Which of 12 crystals that contain sulfur has an effective electron mass of 0.116 mₑ, within 0.010 mₑ? We calculate the effective electron mass with PBE+D3(BJ) in CP2K, one candidate at a time. The band gap of each candidate is known from earlier calculations and is listed below.

```
candidate             band gap (eV)
P2S3 (Pnma)                     0.7
AlCuS2 (I-42d)                  1.8
Zn6Cd2Te2SeS5 (Cmm2)            0.9
MgZn2Cd2S5 (R3m)                1.4
GeSn3S8 (P2/m)                  0.6
MgS (rock salt)                 2.7
In3TeSeS (Cm)                   0.4
ZnCdP2S6 (C2)                   1.9
Cd6Te4SeS (P3)                  0.4
Cd6SeS5 (P-4m2)                 0.9
Ag3SI (R3)                      0.5
In6Se5S (Cm)                    0.4
```

The choice of candidate is guided by earlier results for crystals that contain sulfur, in which a larger band gap mostly came with a larger effective electron mass.

We begin with AlCuS2. Its effective electron mass comes out as 0.211 mₑ. Since the result is above the target, we look for a smaller band gap. MgZn2Cd2S5, at 1.4 eV, gives 0.161 mₑ. That is too high. Moving to a smaller band gap, we take Cd6SeS5, whose band gap is 0.9 eV. Its result is 0.106 mₑ. With a result this close to 0.116 mₑ, this crystal is the answer, found after three runs.